# Searching titanium-doped crystals for one with the wanted maximum gap near the Fermi level

To find which of 14 titanium-doped crystals has a maximum gap near the Fermi level within 0.100 eV of 1.371 eV, I calculated the candidates in turn with HSE06, using the unnamed plane-wave code. I already had the distance to the site's neighbours of every candidate from previous calculations, listed below.

| candidate | crystal structure | defect | mean distance to neighbours (Å) |
|---|---|---|---|
| In2Si2O7 | C2/m | Ti-doped, cell of 44 atoms | 2.0838 |
| ZrO2 | Pca2_1 | Ti-doped, cell of 48 atoms | 2.1138 |
| ZnSnP2 | I-42d | Ti-doped, cell of 40 atoms | 2.3959 |
| BaHfN2 | P4/nmm | Ti-doped, cell of 32 atoms | 2.0558 |
| CaAl2O4 | P2_1/m | Ti-doped, cell of 56 atoms | 1.9935 |
| ZnS | P6_3mc | Ti-doped, cell of 48 atoms | 2.4564 |
| BaMoO4 | I4_1/a | Ti-doped, cell of 24 atoms | 1.8302 |
| Sc6TeO12 | R-3 | Ti-doped, cell of 38 atoms | 1.9902 |
| Mo3Se4 | R-3 | Ti-doped, cell of 28 atoms | 2.7700 |
| LaVO4 | P2_1/c | Ti-doped, cell of 24 atoms | 1.8199 |
| LaAlO3 | R-3c | Ti-doped, cell of 40 atoms | 1.9991 |
| CaVO2 | C2/m | Ti-doped, cell of 32 atoms | 2.2127 |
| CdGeP2 | I-42d | Ti-doped, cell of 32 atoms | 2.5045 |
| ZnCuAgSnTe4 | I-4 | Ti-doped, cell of 32 atoms | 2.6303 |

The choice was guided by earlier results on titanium-doped crystals: those with a larger distance to the site's neighbours mostly have a smaller maximum gap near the Fermi level.

For Ti-doped In2Si2O7, my first calculation, I got 2.784 eV. That was too high. I tried Ti-doped ZnS next, with a distance to the site's neighbours of 2.4564 Å, which is larger, and found 1.530 eV. The last two points, on a straight line, suggest a distance to the site's neighbours of about 2.5036 Å. Among those left, Ti-doped CdGeP2 is nearest with 2.5045 Å. It came out at 1.375 eV. So this one fits, and I did not need to look further.